### Searching crystals of four elements for a target degree of spin polarisation near the Fermi level

We searched 13 crystals of four elements for a degree of spin polarisation near the Fermi level of 85.6 % (tolerance 3.0 %), calculating one candidate after another with r2SCAN in the unnamed code. All structures were relaxed with PBEsol before these calculations. For all candidates the mean atomic mass is already available:

| candidate | structure | mean atomic mass (u) |
|---|---|---|
| Co4Ni4CN | P4/mmm | 50 |
| Sr2Mn2ZnSb3 | I4mm | 89 |
| CsEuGa4H4 | P2/m | 57 |
| Y2MnCoPb2 | P-4m2 | 118 |
| Y2TiCoO6 | Fm-3m | 38 |
| Pr2TiNiO6 | Fm-3m | 48 |
| Sr2Mn2ZnAs3 | I4mm | 72 |
| Ba2FeHgS4 | P4/mmm | 82 |
| Y2MnIrPb2 | P-4m2 | 140 |
| Ca2TiVO6 | P4/mmm | 27 |
| Pr2TiCdO6 | Fm-3m | 54 |
| VPb2SbO6 | P4/mmm | 68 |
| La2TiCoO6 | Fm-3m | 48 |

Earlier results for crystals of four elements suggest that the degree of spin polarisation near the Fermi level is mostly lower where the mean atomic mass is higher, and the search uses this as a guide. We began with Pr2TiNiO6, which gives 100.0 %. Above the target, hence a higher mean atomic mass: VPb2SbO6, with 68 u, gives 84.0 %. This is the crystal sought, so the search ends here.